# Finding the biaxial strain in the (0001) plane that gives AlBAsN (R3m) the wanted mean nearest-neighbour distance

At which biaxial strain in the (0001) plane does the mean nearest-neighbour distance of AlBAsN (R3m) come to 1.784 Å, within 0.001 Å? Calculations with PBEsol in Quantum ESPRESSO answer this. The available settings are limited to -3, -2, -1 and 0 %, and no runs are possible between or beyond them.

Starting at -2 %, the calculation gives 1.775 Å. With the result too low, the choice of the next setting follows from the fact that stretching a crystal usually moves its atoms apart. Running 0 % gives 1.791 Å. The straight line through the last two points crosses the target at about -0.9 %. Running at -1 %, the closest available setting, gives 1.784 Å. This meets the tolerance, and no further runs are needed.